Calculations with PBE in CP2K are used to find the pressure for which KYS2 (R-3m) attains a lattice parameter a of 4.0075 Å, to within 0.0070 Å. The settings considered here are restricted to 0, 2, 4 and 6 GPa.

An initial run is made at 0 GPa and results in 4.0544 Å. It is known that pressure usually shortens the lattice parameters. With the current value too high, the calculation was therefore repeated at 4 GPa, which yielded 3.9602 Å. A straight line through the last two runs reaches the target at about 2.0 GPa. The nearest available setting, 2 GPa, gives 4.0034 Å. The required setting is 2 GPa, for which 4.0034 Å is found.